**Finding a crystal with a required effective hole mass among crystals of four elements**

Here we search 13 crystals of four elements for one with an effective hole mass of 1.4 mₑ, accepting a deviation of 0.1 mₑ. The calculations, made one candidate at a time, use HSE06 in VASP. These calculations start from crystal structures that had been relaxed with r2SCAN.

Before we begin, it is helpful to see the band gap of each candidate. The values in the table come from earlier calculations.

```
candidate   structure  band gap (eV)
CdCu2GeTe4        I-4            0.5
Ca3HfTiO7        I4mm            3.3
Ba2ZrTiS6       Fm-3m            0.7
Al4SbAs2P       P-42m            1.2
Al2BAsP2         P3m1            1.4
ZrSi2GeO8          Pm            3.2
Al2CuAsSe2      I-4m2            1.8
CaCu2GeTe4        I-4            0.7
Si2GeSnO8          Pm            4.3
Cs2BiSbO4          C2            3.3
Ag2BiSbO4          C2            2.1
MgCu2GeTe4        I-4            0.7
Hf2InPt2Sb      I-42d            1.2
```

For crystals of four elements, earlier results suggest a simple rule: where the band gap is larger, the effective hole mass is mostly larger as well. We let this rule guide the search.

1. The first candidate is Al2BAsP2, with a calculated effective hole mass of 0.3 mₑ.
2. We are below the target, so we look for a larger band gap. The choice falls on Ca3HfTiO7, with 3.3 eV, which gives 1.3 mₑ.

Its value matches the target of 1.4 mₑ within the tolerance, so this crystal is the one we sought.